The aim is to find the thickness of a film with (10-10) faces at which InP (wurtzite) has a surface energy of 0.682 J/m², to within 0.001 J/m². I use LDA in VASP. The settings I can compute are limited to 3.6, 7.1, 10.7 and 14.2 Å.

Starting at 3.6 Å, I get 0.575 J/m².

My first run used the setting at one end of the range, and its result came out too low. That leaves only settings on one side, so I ran 7.1 Å next, which gives 0.667 J/m².

The value moved the right way but stopped short, so I try 14.2 Å, further along. It gives 0.685 J/m².

Runs at 7.1 Å and 14.2 Å enclose the target, so I go to 10.7 Å. It gives 0.682 J/m².

That is within the tolerance, so the search ends here.